### Using thickness of a film with (001) faces to adjust the mean nearest-neighbour distance of Ti2O3 (Pnma)

The goal is a mean nearest-neighbour distance of 1.91 Å for Ti2O3 (Pnma), with a tolerance of 0.01 Å. We vary the thickness of a film with (001) faces and calculate each case with SevenNet-l3i5 in SevenNet. Not every setting can be computed. The runs are limited to 4.1, 8.2, 12.3 and 16.4 Å.

A first calculation at 8.2 Å gives 1.95 Å.

That is too high. One run does not show which way to go, so a second run follows at 16.4 Å. It gives 2.02 Å.

That step took us away from the target. We turn around and try 4.1 Å, obtaining 1.91 Å.

That value is near enough to the target, so we stop after three runs.